I want to find the biaxial strain in the (001) plane at which ZrHf2S6 (C2/m) has a density of 5.58 g/cm³, within 0.02 g/cm³. For this, I run PBE+D3(BJ) calculations in the unnamed plane-wave code. My calculations are restricted to the settings -4.5, -3, -1.5 and 0 %, so I cannot evaluate any value in between.

Run 1 is at 0 %. It gives 5.44 g/cm³. The last run left the value too low. Given that stretching a crystal usually lowers its density, the next setting should be -3 %. With it I get 5.69 g/cm³. Drawing a straight line through the last two runs puts the target at roughly -1.7 %. I take -1.5 %, the nearest available, and get 5.57 g/cm³. This is close enough to 5.58 g/cm³, so no further run is needed.